This search looks through 12 films that contain aluminium for an electron affinity of 4.421 eV, within 0.020 eV. I ran PBEsol calculations in VASP 6.6.1 for one candidate after another.

The band gap of each candidate is known from earlier calculations and is listed below.

| candidate | crystal structure | film | band gap (eV) |
|---|---|---|---|
| Al5SbAs4(100) | I-4m2 | 8.2 Å | 0.68 |
| Al2InSb3(100) | I-4m2 | 11.1 Å | 0.45 |
| GaAlAs2(11-20) | P3m1 | 4.0 Å | 1.86 |
| AlGaInP3(010) | Imm2 | 7.9 Å | 1.14 |
| Al5Sb3As2(100) | I-4m2 | 8.5 Å | 0.65 |
| Al2S3(0001) | R-3c | 5.4 Å | 1.99 |
| AlGa2As3(11-20) | P3m1 | 10.1 Å | 0.67 |
| GaAlN2(010) | Cm | 4.7 Å | 1.65 |
| AlGa3Sb4(010) | Cm | 4.3 Å | 1.02 |
| Al4SbP3(11-20) | R3m | 8.0 Å | 0.79 |
| AlGa2SbAs2(100) | Pmn2_1 | 4.1 Å | 1.43 |
| AlGa3In2As6(10-10) | P31m | 12.3 Å | 0.99 |

To choose among the candidates, I rely on earlier results for films that contain aluminium, which show that those with a larger band gap mostly have a smaller electron affinity.

I started with AlGaInP3(010) and obtained 4.240 eV. The result is below the target. Next came Al4SbP3(11-20), with a smaller band gap of 0.79 eV, which gave 4.410 eV. This is the crystal the search was meant to find, and no further candidates need checking.